# Finding a crystal with a set minimum direct gap among crystals of two elements

I search 11 crystals of two elements for a minimum direct gap of 3.77 eV ± 0.10 eV, calculating one candidate after another with LDA in GPAW 26.7.0. The crystal structures were relaxed beforehand with r2SCAN+D3(BJ). The mean atomic mass is already known for each candidate, as listed below.

```
candidate  structure  mean atomic mass (u)
PI3              R-3                 102.9
TeCl4       I4_1/amd                  53.9
BeS            P-3m1                  20.5
AsS             C2/c                  53.5
HfSe2           R-3m                 112.1
BiS2            C2/m                  91.0
BeS        NiAs type                  20.5
SiBr3           C2/m                  66.9
GaSe           P-6m2                  74.3
TeBr4       I4_1/amd                  89.4
MgI2       CdI2 type                  92.7
```

Within crystals of two elements, earlier results link a higher mean atomic mass to a smaller minimum direct gap in most cases. I let this steer the search.

First, PI3: 2.05 eV. Below the target, so the next candidate should have a lower mean atomic mass. SiBr3, at 66.9 u, gives 3.82 eV. The result is close enough to 3.77 eV. I take this crystal as the answer.